At which biaxial strain in the (11-20) plane does the maximum zone-centre phonon frequency without LO shift of Ca2PI (R-3m) reach 260.85 cm⁻¹, within 1.00 cm⁻¹? Calculations with PBEsol in VASP 6.6.1 answer this. Runs could be performed at -2.4, -1.6, -0.8 and 0 % and at no other settings.

To begin with, a run at 0 % gives 254.62 cm⁻¹.

With the first run placed at the extreme end of the range and its result too low, the search could only move in one direction. -0.8 % was therefore tried next, giving 261.29 cm⁻¹. The result falls within the tolerance, which concluded the search.